### Finding the biaxial strain in the (0001) plane that gives MgCl2 (CdI2 type) its desired maximum zone-centre phonon frequency without LO shift

The aim here is to find the biaxial strain in the (0001) plane at which MgCl2 (CdI2 type) attains a maximum zone-centre phonon frequency without LO shift of 338 cm⁻¹, to within 1 cm⁻¹. The answer comes from calculations with r2SCAN+D3(BJ), run in the unnamed code. Calculations are available only at the following settings: 0, +0.5, +1 and +1.5 %.

The search begins at +0.5 %, where the result is 347 cm⁻¹. The result is too high. To learn which way the value moves, a second calculation is made at +1 %, which returns 343 cm⁻¹. The two latest results, joined by a straight line, suggest about +1.62 %. At +1.5 %, the closest available value, the calculation gives 338 cm⁻¹. This meets the target within the tolerance, and three runs were needed in all.